Searching crystals of space group I4/mmm for a wanted maximum zone-centre phonon frequency without LO shift

We looked for a crystal among 15 crystals of space group I4/mmm whose maximum zone-centre phonon frequency without LO shift is 609.85 cm⁻¹, with a tolerance of 20.00 cm⁻¹. Each candidate was calculated in turn with SevenNet-0 in SevenNet. We already have the mean atomic mass for all candidates. It is given in the following table.

```
candidate  mean atomic mass (u)
Ba4CaO5                      67
SrFe2Bi2                    123
Fe2NiPt                      91
Mg6CdO7                      26
WSi2                         80
Ni2PdPt                     105
Sc3In2N5                     43
Al2Mo                        50
Sr4Hf3O10                    62
K2CaH4                       17
Sr2ZrO4                      47
Ta2CuRh                     132
Mg6ZnO7                      23
Mg6HgO7                      33
Sc2SO2                       31
```

Our choice was guided by earlier results for crystals of space group I4/mmm, where those with a higher mean atomic mass mostly have a lower maximum zone-centre phonon frequency without LO shift.

For Fe2NiPt, our first candidate, we get a maximum zone-centre phonon frequency without LO shift of 214.31 cm⁻¹.

The result is too low. Sc3In2N5, with a mean atomic mass of 43 u, is a candidate with a lower mean atomic mass, and it gives 527.41 cm⁻¹.

Drawing a straight line through the two latest results, we expect the target near a mean atomic mass of 30 u. The closest remaining candidate is Sc2SO2 at 31 u, which gives 599.70 cm⁻¹.

This matches 609.85 cm⁻¹ within the tolerance, so the search is over.